**Selecting from crystals of space group C2 by band gap**

Which of 9 crystals of space group C2 reaches a band gap of 2.89 eV, within 0.05 eV? Each candidate is calculated in turn with PBEsol+D3(BJ) in GPAW. The crystal structures had been relaxed beforehand with PBE.

The table gives the known mean atomic mass of each candidate.

| candidate | mean atomic mass (u) |
|---|---|
| Ga4As3F3 | 56.07 |
| SnSiO4 | 35.13 |
| Ga4N3F3 | 37.79 |
| GaInAs2 | 83.60 |
| Au2BiAsO8 | 67.15 |
| Ga2Ag2SeS3 | 66.29 |
| Ga2In2SbAs2P | 83.96 |
| Ga4P3F3 | 42.88 |
| Al2In2SbAs2P | 73.27 |

Earlier results for crystals of space group C2 show that those with a higher mean atomic mass mostly have a smaller band gap. The choice of candidate follows this rule.

First, Ga2Ag2SeS3 is calculated, giving 0.63 eV. Since the result is too low, SnSiO4 is taken next, with its lower mean atomic mass of 35.13 u. It gives 2.88 eV. This crystal is therefore the one sought, found after two runs.